**Screening of crystals of space group P-3m1 that contain oxygen for a set bulk modulus**

The aim is to find, among 10 crystals of space group P-3m1 that contain oxygen, one with a bulk modulus of 228.9 GPa, within 5.0 GPa. Candidates are calculated one at a time with MACE-MPA-0 in MACE 0.3.16. From earlier calculations, the volume per atom is known for every candidate:

| candidate | volume per atom (Å³) |
|---|---|
| Ba2SrZr3O9 | 15.21 |
| YSc2BiO6 | 14.35 |
| Ba2SrTi3O9 | 12.83 |
| InAu2BiO4 | 17.06 |
| Ba3Hf2TiO9 | 14.26 |
| ScInAg2O4 | 14.86 |
| ReW2O9 | 14.12 |
| Ba2SrHf3O9 | 14.65 |
| Hf2GeO6 | 10.37 |
| ZrHfTaO6 | 10.89 |

Earlier results for crystals of space group P-3m1 that contain oxygen show that those with a larger volume per atom mostly have a lower bulk modulus, and this guides the choice.

For the first candidate, YSc2BiO6, the result is 135.3 GPa.

Too low. Next comes Hf2GeO6, whose volume per atom is smaller at 10.37 Å³, and it gives 232.0 GPa.

This is within the tolerance of the target, so this crystal is the one sought.